The aim is to find the thickness of a film with (110) faces that gives HfRu (CsCl type) a mean nearest-neighbour distance of 2.632 Å, to within 0.005 Å. We run calculations with r2SCAN in VASP to find it. The runs are limited to 4.5, 9.1, 13.6 and 18.1 Å.

The first result, at 9.1 Å, is 2.718 Å.

The value is too high. With only one run, we do not know which direction helps. We try 13.6 Å next and get 2.733 Å.

The last step moved away from the target. We try 4.5 Å instead, on the other side. This gives 2.635 Å.

So the target of 2.632 Å is met within the tolerance. It took three runs.